To find the biaxial strain in the (001) plane at which Ga2Fe3Co3C (P4mm) has a density of 8.06 g/cm³ (within 0.01 g/cm³), I ran a series of PBE calculations in GPAW. Calculations can only be run at the following settings: -1, -0.5, 0, +0.5 and +1 %.

At +0.5 %, the calculation gives 8.09 g/cm³.

Because stretching a crystal usually lowers its density, and the current value is too high, the appropriate next step is +1 %. The run there gives 8.06 g/cm³. The result is within the tolerance, which ends the search after two runs.